For WS2 (P6_3/mmc), we want an electronic permittivity of 11.64 (within 0.01) and ask which strain along [1-100] under uniaxial stress gives it. Calculations with PBE+D3(BJ) in VASP were used to find out. The calculations could be done at -1.5, -0.75, 0, +0.75 and +1.5 % only.

The first run, at 0 %, gives 11.61.

Since this is too low and we do not yet know which way the value changes, we also ran +0.75 %, which gives 11.64. This meets the target of 11.64 within the tolerance, which ends the search.